Task: which of 11 crystals of space group P3m1 has a band gap of 0.862 eV, within 0.050 eV? We calculate the band gap with G0W0@PBE in VASP, one candidate at a time. Before these calculations, the structures were relaxed with a different method, r2SCAN+D3(BJ). For every candidate, the mean atomic mass is known in advance. Here it is.

| candidate | mean atomic mass (u) |
|---|---|
| ScInS3 | 51.19 |
| ZrSnSeS3 | 64.18 |
| ZrSnSe3S | 79.82 |
| Ga3InS4 | 56.53 |
| Ga4TeSeS2 | 68.70 |
| HfSnSe2S2 | 86.54 |
| SnPbS4 | 75.69 |
| Al2TeSe | 65.13 |
| Zr2HfSe3S3 | 77.11 |
| ZrHf2Se3S3 | 86.81 |
| ZrHfSnSe6 | 95.81 |

Earlier results for crystals of space group P3m1 show a pattern. Those with a higher mean atomic mass mostly have a smaller band gap. This guides our choice.

We start with Al2TeSe. Its band gap comes out as 1.806 eV.

The result is too high. Next comes a crystal with a higher mean atomic mass. We take ZrHf2Se3S3 (86.81 u) and get 0.899 eV.

So this crystal is the one we wanted. We stop.